Search among crystals of space group R-3 for a prescribed maximum atomic spin moment

From a set of 8 crystals of space group R-3, a crystal with a maximum atomic spin moment of 1.82 μB, within 0.10 μB, is to be found by successive r2SCAN calculations with VASP 6.6.1. The crystal structures had been relaxed beforehand with PBEsol. Earlier calculations provide the density of states near the Fermi level of every candidate, and these values are collected below.

<table>
<tr><th>candidate</th><th>DOS within 0.2 eV of the Fermi level (states/eV per atom)</th></tr>
<tr><td>La2MnFeO6</td><td>0.20</td></tr>
<tr><td>CaY2CrO6</td><td>0.54</td></tr>
<tr><td>CuSnO3</td><td>0.57</td></tr>
<tr><td>TiFeO3</td><td>0.18</td></tr>
<tr><td>AlRuBi2O6</td><td>0.40</td></tr>
<tr><td>Cr2Te3</td><td>0.21</td></tr>
<tr><td>La2AlRuO6</td><td>0.42</td></tr>
<tr><td>CuSnF6</td><td>0.53</td></tr>
</table>

Earlier results for crystals of space group R-3 show that a higher density of states near the Fermi level mostly goes with a smaller maximum atomic spin moment, and this trend is used to guide the choice of candidates.

A value of 0.66 μB is obtained for CuSnO3, the first candidate.

The value falls short of the target, so a candidate with a lower density of states near the Fermi level is chosen. For La2AlRuO6 (0.42 states/eV per atom), 0.74 μB is obtained.

As the result is too low, Cr2Te3 is calculated next, its density of states near the Fermi level of 0.21 states/eV per atom being lower. It yields 3.19 μB.

A higher density of states near the Fermi level is sought next because the value is too high, and AlRuBi2O6, with a density of states near the Fermi level of 0.40 states/eV per atom, gives 0.77 μB.

The wanted crystal could not be located among the candidates examined. It is inferred from the results and the governing rule that its density of states near the Fermi level lies between 0.21 states/eV per atom and 0.40 states/eV per atom, a range in which no untried candidate is found. Across the four runs performed, the closest value, 0.77 μB, was computed for AlRuBi2O6.